## The volume per atom of Ti2AlMoC2 (P6_3mc) as a function of biaxial strain in the (11-20) plane

The question is which biaxial strain in the (11-20) plane gives Ti2AlMoC2 (P6_3mc) a volume per atom of 12.11 Å³, within 0.03 Å³. Runs at several settings with PET-OMat-S in UPET 0.3.1 answer it. For reference, the available settings are -3, -2, -1 and 0 %, and no others.

The search starts at 0 %, with a result of 12.48 Å³. The value so far is too high. Since stretching a crystal usually gives it more volume, the next run moves to -1 %, which gives 12.30 Å³.

A straight line through the last two runs reaches the target at about -2.1 %. The nearest available setting is -2 %, which gives 12.13 Å³. This lies within the tolerance, so the search ends after three runs.